## Matching a wanted volume per atom for CdS (zinc blende) by adjusting the biaxial strain in the plane normal to [001]

Target: a volume per atom of 25.67 Å³ for CdS (zinc blende), give or take 0.01 Å³. The setting to find is the biaxial strain in the plane normal to [001]. Calculations are done with r2SCAN in the unnamed code. The available settings are 0, +0.5, +1, +1.5, +2, +2.5 and +3 %. There are no runs at any other setting.

At 0 %, the result is 25.38 Å³. The value so far is too low. Since stretching a crystal usually gives it more volume, the next setting to try is +0.5 %, on the side that this points to. It gives 25.45 Å³. A linear estimate from the last two runs gives about +2.07 %. The closest available setting is +2 %, and it gives 25.60 Å³. Draw a straight line through the last two points: it hits the target near +2.70 %. We take +2.5 %, the closest setting, and get 25.64 Å³. A straight line through the last two runs reaches the target at about +2.88 %. The nearest available setting is +3 %, which gives 25.67 Å³. That meets the target of 25.67 Å³ within the tolerance, which ends the search.

All runs so far, in the sequence in which they were made, are collected below.

| strain (%) | volume per atom (Å³) |
|---|---|
| 0 | 25.38 |
| 0.5 | 25.45 |
| 2 | 25.60 |
| 2.5 | 25.64 |
| 3 | 25.67 |